**Finding the pressure that gives ZnS (zinc blende) the wanted volume per atom**

This search looks for the pressure that brings the volume per atom of ZnS (zinc blende) to 18.035 Å³, within 0.090 Å³, using rSCAN in GPAW. Possible settings: 0, 2.5, 5, 7.5 and 10 GPa only.

A first calculation at 0 GPa yields 19.432 Å³. Pressure lowers the volume per atom. With the current value too high, that points to 2.5 GPa, which gives 18.878 Å³.

Not far enough yet. The next run, further along at 5 GPa, gives 18.397 Å³. The last two runs give a linear estimate of about 6.9 GPa. Nearest available: 7.5 GPa, with 17.974 Å³. Target reached within the tolerance after four runs, so no further runs are needed.